We sought the biaxial strain in the (100) plane at which the density of ZrGePb2O6 (Amm2) reached 8.453 g/cm³ to within 0.020 g/cm³, using PET-MAD-S 1.6 calculations in UPET 0.3.1. Runs were possible only at -3.6, -2.4, -1.2 and 0 %.

Starting at 0 %, we obtained 8.185 g/cm³.

The value was too low. Since stretching a crystal usually lowers its density, the next run used -2.4 %, which gave 8.443 g/cm³. The value was within the tolerance, which ended the search.